Target: a density of 6.58 g/cm³ for Sr2TaAlO6 (P4/mmm), tolerance 0.01 g/cm³. Variable: biaxial strain in the (110) plane. Calculations: PBEsol in VASP. Calculations can be carried out for -0.75, 0, +0.75 and +1.5 % only, and at no other setting.

The first run, at -0.75 %, gives 6.70 g/cm³. Stretching a crystal usually lowers its density. With the value too high, this points to +0.75 % as the next setting. Result: 6.56 g/cm³. Between -0.75 % and +0.75 % the result crosses the target. The run at 0 % gives 6.63 g/cm³. The results for the adjacent settings 0 % and +0.75 % enclose 6.58 g/cm³, yet each lies outside the tolerance. The closest result belongs to +0.75 % and amounts to 6.56 g/cm³. Joining the two results by a straight line gives an estimate of about +0.54 % for the target.